Among 13 crystals that contain potassium, we look for one with a minimum direct gap of 2.39 eV, within 0.20 eV. Each candidate is calculated in turn, using MS2 in GPAW 26.7.0. Before these calculations, the structures were relaxed using PBE, which is not the method used for the values here.

The table below gives the known mean atomic mass of each candidate.

| candidate | structure | mean atomic mass (u) |
|---|---|---|
| K2HgSiSe4 | I-4 | 77.84 |
| RbKHgO2 | I4mm | 71.43 |
| RbKCa2F6 | Fm-3m | 31.87 |
| KLiHI | P4mm | 43.49 |
| KLiTe2H2 | Pm | 50.54 |
| K6AsP | P-6m2 | 42.56 |
| RbKMg2F6 | Fm-3m | 28.72 |
| RbKZn2F6 | Fm-3m | 36.93 |
| KMgAs | P4/nmm | 46.11 |
| KAuF4 | I4/mcm | 52.01 |
| KAu3O2 | P-3m1 | 110.33 |
| KAuSeO6 | P312 | 45.67 |
| KCl | CsCl type | 37.27 |

Earlier results for crystals that contain potassium show that those with a higher mean atomic mass mostly have a smaller minimum direct gap. This guides the choice of the next candidate.

Our first choice is KAu3O2. Its minimum direct gap is 1.91 eV.

The value is below the target, so we turn to a crystal with a lower mean atomic mass. For K2HgSiSe4, at 77.84 u, the result is 1.92 eV.

To bring the value up, we pick RbKHgO2, whose mean atomic mass of 71.43 u is lower. This yields 2.44 eV.

So this crystal is the answer, matching 2.39 eV closely enough.